The question to be answered is at which thickness of a film with (001) faces the ionisation energy of ZrGeO4 (I4_1/a) reaches 8.696 eV, within 0.007 eV. It is answered by calculations with HSE06@PBE in GPAW. All structures used here had been relaxed beforehand, with PBEsol. The settings at which a calculation may be performed are restricted to 5.3, 7.9, 10.5 and 13.2 Å.

At 10.5 Å, the calculation yields 8.812 eV. A value above the target is obtained, and a second point is needed to see the trend. At 7.9 Å, the result is 8.808 eV. A further step in the same direction is needed. At 5.3 Å, the calculation gives 8.692 eV. The result agrees with the target within the tolerance, so the search is stopped after three runs.